# The pressure that brings ZrCo2Si2 (I4/mmm) to the wanted change in volume per atom

I search for the pressure that gives ZrCo2Si2 (I4/mmm) a change in volume per atom of −3.379 %, within 0.400 %. The runs use PBEsol in Quantum ESPRESSO 7.5. I can run the calculations at 5, 10, 15 and 20 GPa and at no other settings.

My first run is at 10 GPa. It gives −4.471 %. The value lies below the target. To find the direction, I add a run at 15 GPa, which gives −6.391 %. The linear estimate from the last two runs puts the target at about 7.2 GPa. At 5 GPa, the closest setting I can use, the value is −2.422 %. Although −3.379 % falls between the results for the neighbouring settings 5 GPa and 10 GPa, neither of them comes within the tolerance, so the search ends without a match. Of the two, 5 GPa comes closest with −2.422 %, and interpolating linearly between them puts the target near 7.3 GPa.